## Which share of O replaced by P gives the wanted distance to the site's neighbours for La2O3 (P-3m1)

I looked for the share of O replaced by P at which La2O3 (P-3m1) has a distance to the site's neighbours of 2.9183 Å, within 0.0300 Å. The runs used CHGNet 0.3.0 in the chgnet package. We can only run it at 0, 5.56, 11.11 and 16.67 %.

I started at 11.11 %. That gave 2.8395 Å.

The value was too low. With one point I didn't know the direction, so I tried 5.56 %. That gave 2.7997 Å.

The result moved the wrong way. So the next run was at 16.67 %, on the other side. It gave 2.9233 Å.

This lies within the tolerance of the target. The search took three runs.

Between the runs, an interpolation puts exactly 2.9183 Å near 16.34 %.